**Finding a crystal with the wanted minimum direct gap among crystals of space group R3 that contain selenium**

The goal is a minimum direct gap of 0.36 eV, within 0.06 eV, among 8 crystals of space group R3 that contain selenium. We calculate candidates one by one with r2SCAN in the unnamed code. Earlier calculations give the formation energy for every candidate, as the following table shows.

| candidate | formation energy (eV/atom) |
|---|---|
| AlGaIn2Se6 | -0.670 |
| Mg6Se5S | -1.503 |
| Cd6Se5S | -0.772 |
| Mg2GeSnSe6 | -0.676 |
| LiTa2AgSe6 | -0.709 |
| Mg2SiGeSe6 | -0.648 |
| Zn6Se5S | -0.864 |
| Mg2HfGeSe6 | -1.001 |

Among crystals of space group R3 that contain selenium, a higher formation energy mostly goes with a smaller minimum direct gap, according to earlier results. This guides which candidate we try.

First comes Mg6Se5S, with a result of 3.42 eV. Since the value is too high, we try AlGaIn2Se6, which has a higher formation energy (-0.670 eV/atom). It gives 0.34 eV. This crystal matches the target of 0.36 eV, and the search ends.